We search 13 crystals of three elements for an elastic constant C12 of 177.96 GPa, within 6.00 GPa, running PBEsol in SIESTA on a single candidate at each step. The table below collects the volume per atom of the candidates from earlier calculations.

| candidate | structure | volume per atom (Å³) |
|---|---|---|
| KCrS2 | R-3m | 19.7 |
| AlNi2Ag | Heusler | 12.7 |
| SiGeSn2 | P3m1 | 28.1 |
| NaAgO | P4/mmm | 15.4 |
| ZrMoN2 | P4/mmm | 10.9 |
| La2Br3F3 | P-6 | 21.4 |
| KZnF3 | cubic perovskite | 13.4 |
| ZrAlAu | half-Heusler | 20.4 |
| Na3IO | Pm-3m | 20.5 |
| AgAuO | P4/mmm | 15.7 |
| SrLiN | P4_2/mmc | 17.8 |
| HfInCu2 | Heusler | 15.7 |
| Li2InPb | Heusler | 20.2 |

For crystals of three elements, earlier results indicate that the volume per atom and the elastic constant C12 mostly move in opposite directions. The search therefore picks candidates by their volume per atom.

The search begins with AgAuO. Its elastic constant C12 comes out at 148.71 GPa.

To bring the result up toward the target, we choose a smaller volume per atom: KZnF3 with 13.4 Å³, giving 49.51 GPa.

The result for KZnF3 increases the distance to the target, against expectation from its volume per atom. The search proceeds with other candidates. Since the value is too low, the next choice is ZrMoN2, with a smaller volume per atom of 10.9 Å³. The calculation returns 324.53 GPa.

From a straight line through the two latest points, the target lies at a volume per atom of about 12.2 Å³. Among the rest, AlNi2Ag with 12.7 Å³ is closest. It returns 180.43 GPa.

With this result, the crystal matches the target, and the search finishes.